**Finding the biaxial strain in the (100) plane that gives MnFePt6 (P4/mmm) a chosen density**

The task here is to find the biaxial strain in the (100) plane at which the density of MnFePt6 (P4/mmm) comes to 17.64 g/cm³, within 0.01 g/cm³. We answer it by calculation with CHGNet 0.3.0 in the chgnet package. For this question the available settings are 0, +0.5, +1 and +1.5 %, and the answer must be drawn from among them.

A first calculation at 0 % yields 17.75 g/cm³.

The value so far is too high. Since stretching a crystal usually lowers its density, the next setting lies on the side that corrects this, and it is +0.5 %. It gives 17.72 g/cm³.

Drawing a straight line through the last two results, we expect the target at about +1.83 %. The closest setting we can use is +1.5 %. It gives 17.64 g/cm³.

That is within the tolerance, and the search stops here.

For reference, the runs are gathered below in the sequence in which they were performed.

```
strain (%)	density (g/cm³)
0	17.75
0.5	17.72
1.5	17.64
```